# Strain along [001] under uniaxial stress as a means of fixing the uniaxial stress of Co7Cu (C2/m)

The question is at which strain along [001] under uniaxial stress the uniaxial stress of Co7Cu (C2/m) comes to 1.74 GPa to within 0.20 GPa. It is answered by calculations with MEAM in LAMMPS. Only the settings -1, -0.5, +0.5 and +1 % are available for the calculations.

Run 1, at +0.5 %, gives 0.93 GPa. The current result is too low. It is known that more stretching needs more tensile stress, so the search moves to +1 %, where the value is 1.76 GPa. This is within the tolerance, and the search ends.